# Which thickness of a hydrogen-capped film with (110) faces gives the band gap we want for Sn (diamond)

Goal: find the thickness of a hydrogen-capped film with (110) faces that brings the band gap of Sn (diamond) to 0.59 eV, give or take 0.05 eV. Method: PBEsol, code: VASP. Runs are possible only at 4.6, 6.9, 9.2 and 11.5 Å.

A first calculation at 4.6 Å yields 1.34 eV. The first run sat at one end of the available range and came out too high, so only settings on one side remain. The next run uses 9.2 Å and gives 0.56 eV. This is close enough to the target of 0.59 eV, and the search stops after two runs.